# Determination of the biaxial strain in the (001) plane at which In4Sn (C2/m) attains a target in-plane stress

Calculations with PBE in VASP were used to find the biaxial strain in the (001) plane that brings the in-plane stress of In4Sn (C2/m) to −0.9 GPa within 0.1 GPa. Within this data set, the setting takes the values -1.5, -0.75, +0.75 and +1.5 % only.

The initial calculation at +0.75 % yields 0.5 GPa. Because more stretching needs more tensile stress and the present value is too high, setting −0.75 % was taken next. It gave −0.6 GPa. A straight line through the last two runs reaches the target at about −1.16 %. The nearest available setting is −1.5 %, which gives −0.9 GPa. The result agrees with the target of −0.9 GPa within the tolerance, so no further runs were made.